Zn8TeSeS6 (Cm): vary share of Zn replaced by Mg until the bulk modulus is 64.43 GPa (tolerance 0.70 GPa). Calculated with SevenNet-l3i5+D3(BJ) using SevenNet. Runs are available only at 0, 25, 62.5, 87.5 and 100 %.

First run at 87.5 % gives 55.91 GPa.

Below target, direction unknown from one point. Second run at 62.5 % gives 59.04 GPa.

From a linear fit to the last two runs, target near 19 %. Closest setting 25 % gives 64.78 GPa.

That meets the tolerance. No further runs needed.

Table of runs, in the sequence in which they were carried out:

| share replaced (%) | bulk modulus (GPa) |
|---|---|
| 87.5 | 55.91 |
| 62.5 | 59.04 |
| 25 | 64.78 |